Calculations with PBE in VASP were used to find the pressure at which the lattice parameter a of HfSn3F10 (Pmmm) came to 3.7084 Å, to within 0.0060 Å. Runs were available for 0, 3, 6, 9 and 12 GPa, and only for these.

Starting at 0 GPa, the calculation returned 3.7744 Å. The result up to this point was too high, and pressure usually shortens the lattice parameters. The search accordingly moved to 6 GPa, where the value was 3.7066 Å.

The search ended here, since the result was within the tolerance. Exactly 3.7084 Å corresponded to about 5.84 GPa, by interpolation between the runs.